Task: find the isotropic strain at which the pressure of ZrSiS (PbFCl type) reaches 26.8 GPa, within 2.0 GPa. Calculations with PBE+D3(BJ) in the unnamed code answer this. At -4.72, -2.07, -1.13 and +1.45 % a run is possible, and at no other setting.

At -1.13 %, the first result is 5.1 GPa. Current value: too low. It is known that compressing the lattice raises the pressure. Accordingly, -2.07 % comes next and gives 10.1 GPa. Drawing a straight line through the last two results puts the target at about -5.21 %. The run at -4.72 %, the nearest setting, gives 27.7 GPa. That is within the tolerance of the target, so the search ends.